Strain along [0001] under uniaxial stress required for a target mean nearest-neighbour distance in Mn3FeSi4 (R3)

The task is to find the strain along [0001] under uniaxial stress at which the mean nearest-neighbour distance of Mn3FeSi4 (R3) reaches 2.2831 Å, within 0.0005 Å. This is determined by calculations with PBE in VASP 6.6.1. Calculations are available only at the following settings: -1, 0, +1 and +2 %.

The search starts at 0 %, with a result of 2.2758 Å. Stretching a crystal usually moves its atoms apart, and the value so far is too low. The next run accordingly uses +2 % and yields 2.2832 Å. The deviation from the target is within the tolerance, which ends the search. Interpolated between the calculated settings, the point at which the value equals 2.2831 Å lies at about +1.97 %.